**Matching a target formation energy within crystals of space group P3m1 that contain carbon**

This search covered 11 crystals of space group P3m1 that contain carbon and sought a formation energy of 0.336 eV/atom, within 0.050 eV/atom. Each candidate was calculated individually with PBE using CP2K.

For each candidate, the volume per atom had been obtained in earlier calculations. These values are shown below.

| candidate | volume per atom (Å³) |
|---|---|
| TiSi3C4 | 11.1 |
| AlWAsC | 16.2 |
| Ta2VCN2 | 10.4 |
| Si3Sn4C | 25.4 |
| V2WCN2 | 9.3 |
| Sn2PbC3 | 17.7 |
| TiNbC | 13.7 |
| HfCrCN | 10.2 |
| MoSiC2 | 11.7 |
| TaW2MoCN3 | 10.4 |
| NbVBC | 10.6 |

For crystals of space group P3m1 that contain carbon, earlier results indicated that the formation energy was mostly higher when the volume per atom was larger. The choice of candidates followed this trend. We began with TiSi3C4, which gave −0.166 eV/atom. The value lay below the target, and the search moved to a larger volume per atom. The candidate AlWAsC, with a volume per atom of 16.2 Å³, gave 0.315 eV/atom. This crystal was therefore identified as the one sought, and the search ended after two runs.